This search addresses the thickness of a film with (11-20) faces at which InAg3 (P-6m2) attains a surface energy of 0.585 J/m² (tolerance 0.005 J/m²), using GPAW 26.7.0 at the PBE level. No settings other than 4.6, 6.1, 7.7 and 9.2 Å were available for the calculations.

At 4.6 Å, a value of 0.664 J/m² is obtained. The value from the first run at an extreme setting was found to be too high, which left settings on one side only. 6.1 Å was taken next and gave 0.582 J/m². The tolerance is therefore satisfied, and the search was completed after two runs.